Adjustment of biaxial strain in the (010) plane to meet a volume per atom specification for KLiTa2O6 (C2)

The task is to locate the biaxial strain in the (010) plane at which KLiTa2O6 (C2) reaches a volume per atom of 14.204 Å³, with a tolerance of 0.030 Å³. Calculations were done with SevenNet-0 in SevenNet 0.13.0. Runs are available only at -1, 0, +1 and +2 %.

At −1 %, the starting point, the result is 14.018 Å³. So far the value is too low, and stretching a crystal usually gives it more volume. On that basis +1 % is next. Outcome: 14.402 Å³. A straight line through the last two runs reaches the target at about 0.0 %. The nearest available setting is 0 %, which gives 14.213 Å³. That is within tolerance of the target, so the search stops here.